Question: at which biaxial strain in the (001) plane does the strain normal to the plane of VAlFe2 (Heusler) reach -0.6 %, within 0.1 %? I answer it with PET-OMat-S calculations in UPET. My calculations are restricted to -1, -0.5, +0.5 and +1 %, so the answer has to come from those runs.

Run 1, at +0.5 %, gives -0.3 %.

The last result is too high, and a crystal that is stretched in a plane usually gets thinner across it. I therefore chose +1 % as the next setting. Result: -0.6 %.

Close enough to -0.6 %. I stop the search after two runs.